### Zn2SeS (P-4m2): the biaxial strain in the (001) plane needed for a wanted density

The aim is to find the biaxial strain in the (001) plane at which Zn2SeS (P-4m2) has a density of 4.659 g/cm³, to within 0.005 g/cm³. I use PBE in SIESTA 5.4.2. I can run calculations only at the following settings: -1, 0, +1 and +2 %.

The first run, at 0 %, gives 4.623 g/cm³.

So far the result is too low. Because stretching a crystal usually lowers its density, the next run used -1 %. It gives 4.657 g/cm³.

This meets the target within the tolerance, which ends the search after two runs.